Screening crystals that contain potassium for a target band gap

Among 12 crystals that contain potassium, a crystal with a band gap of 4.14 eV, within 0.20 eV, was sought. Candidates were calculated one after another using WC in GPAW. Before these calculations, the structures had been relaxed with PBE.

The table below gives the known mean atomic mass of each candidate.

| candidate | mean atomic mass (u) |
|---|---|
| KLaRu2Se6 (P4/mmm) | 85.4 |
| K3GaP2 (C2/c) | 41.5 |
| KAu4GeSn (Ima2) | 145.5 |
| KNiF3 (cubic perovskite) | 31.0 |
| KAuF4 (I4/mcm) | 52.0 |
| KMnF3 (cubic perovskite) | 30.2 |
| CsKSnCl6 (F-43m) | 55.9 |
| K2NaScF6 (P4/mmm) | 26.0 |
| KSrCO3F (P-6m2) | 29.4 |
| KInF4 (I4/mcm) | 38.3 |
| K4CdP2 (R-3m) | 47.2 |
| K2Au8GeSn3 (Fmm2) | 148.8 |

For crystals that contain potassium, earlier results indicated that band gap mostly fell as mean atomic mass rose, with a higher mean atomic mass giving a smaller band gap. Candidates were chosen accordingly.

Starting with K2Au8GeSn3, the result was 0.00 eV. To bring the value up toward the target, KInF4 was taken next for its lower mean atomic mass of 38.3 u. The result was 3.21 eV. Being too low, the value called for a crystal with a lower mean atomic mass. K2NaScF6, at 26.0 u, was chosen and gave 4.93 eV. A straight line through the last two results gave about 31.6 u for the mean atomic mass at the target. The candidate left closest to this was KNiF3, at 31.0 u, and it gave 1.37 eV. The value was too low. The search moved to a lower mean atomic mass with KSrCO3F (29.4 u), which gave 4.21 eV. This crystal was accepted as the one sought, which ended the search.